The task here is to find the strain along [010] under uniaxial stress that brings the volume per atom of Ga5InAs2N4 (Cm) to 15.14 Å³, with a tolerance of 0.02 Å³. The answer comes from calculations with PBEsol using VASP. Calculations are available only at the following settings: -3, -1.5, 0, +1.5 and +3 %.

We start at 0 % and obtain 15.22 Å³. The value so far is too high. Since stretching a crystal usually gives it more volume, the next setting should lie on the side this indicates, so we try -1.5 %. It gives 15.13 Å³. The result lies within the tolerance, so no further runs are needed.